Data on LiAlO2 (R-3m): biaxial strain in the (11-20) plane and the resulting minimum direct gap

The question is which biaxial strain in the (11-20) plane gives LiAlO2 (R-3m) a minimum direct gap of 6.58 eV, within 0.02 eV. It is answered by calculations with PBEsol, carried out in VASP. Calculations are available only at the following settings: -0.8, 0, +0.8 and +1.6 %.

A first calculation at 0 % gives 6.50 eV. The value is too low. As a single run gives no direction, a second is made at +0.8 %, giving 6.34 eV. The change was in the wrong direction. Going to the other side, to -0.8 %, gives 6.59 eV. The result agrees with the target of 6.58 eV within the tolerance, so the search stops here. An interpolation between the runs places exactly 6.58 eV at about -0.711 %.